We search 12 crystals that contain arsenic for a volume per atom of 26.9 Å³, allowing 0.3 Å³ either way. One candidate at a time, the volume per atom is calculated with GFN1-xTB in tblite 0.8.0. The following table gives the known mean atomic mass for every candidate.

```
candidate    structure  mean atomic mass (u)
Al2Ga2SbAs3       Amm2                    67
In5AsP3N          Imm2                    76
AlGa4InAs6          Cm                    73
Al3Ga2As5         Imm2                    60
AlIn6As3P4         R3m                    76
Al3BAs4            R3m                    49
In7As2P5           R3m                    79
Al2Ga2SbAs3       Cmm2                    67
In5As3P2          Imm2                    86
Al2In2AsP3          Pm                    56
Ga3AlAs4           R3m                    67
Ga2In2AsN3          Pm                    61
```

Earlier results show that, for crystals that contain arsenic, the volume per atom is mostly larger where the mean atomic mass is higher. This is the rule we use to pick candidates.

Our first calculation is for In5As3P2, with a result of 27.4 Å³. We are too high, which points to a crystal with a lower mean atomic mass. With 79 u, In7As2P5 fits, and it gives 27.0 Å³. With that, this crystal meets the target of 26.9 Å³, and no further candidates need checking.